Among 9 crystals of space group R3m that contain arsenic, a crystal with a minimum direct gap of 0.387 eV, within 0.040 eV, is sought. Candidates are calculated one after another with SCAN, using VASP. The crystal structures had been relaxed with PBEsol beforehand. The candidates are listed below together with their mean atomic mass, which is known in advance.

| candidate | mean atomic mass (u) |
|---|---|
| AlIn3As2P2 | 72.9 |
| AgAsO3 | 46.2 |
| AlIn3As3P | 78.4 |
| AlBAsN | 31.7 |
| Al4Sb3As | 68.5 |
| Al3GaAsP3 | 39.8 |
| Al2Ga3As2P3 | 50.6 |
| AlIn3As4 | 83.9 |
| Al3In2As3P2 | 59.7 |

For crystals of space group R3m that contain arsenic, the minimum direct gap is mostly smaller where the mean atomic mass is higher, according to earlier results. This relation informs the selection. For Al2Ga3As2P3, the first candidate, the result is 1.547 eV. This is above the target, so a crystal with a higher mean atomic mass is taken next. The choice is AlIn3As4, whose mean atomic mass is 83.9 u, and it gives 0.360 eV. This crystal is therefore the one sought, and the search ends here.